Which of 12 crystals of space group R3m has a volume per atom of 19.89 Å³, within 0.60 Å³? The volume per atom is calculated with MACE-MPA-0 in MACE 0.3.16, one candidate at a time. For guidance, the known mean atomic mass of each candidate appears in the following table.

```
candidate	mean atomic mass (u)
B5As2P3	29.68
Na2Li2SeO	25.81
In2AsP	83.88
In8As4P3N	82.82
CrAgSeS	67.72
In5As4N	88.78
Zr6GeSnC6	57.91
CdSiN2	42.13
Hf2Ti3CN4	56.86
AlAgTe2	97.51
Al8C4S3O	23.50
In4CdAs4O	88.74
```

The choice is guided by earlier results for crystals of space group R3m: where the mean atomic mass is higher, the volume per atom is mostly larger too.

For Hf2Ti3CN4, the first candidate, the volume per atom is 10.59 Å³. Since the result falls short of the target, In5As4N follows, with a higher mean atomic mass of 88.78 u, and yields 26.73 Å³. Linear estimate: a mean atomic mass near 75.25 u. The closest remaining candidate is CrAgSeS at 67.72 u, which yields 20.23 Å³. This crystal is the one sought, matching 19.89 Å³. The search ends after three runs.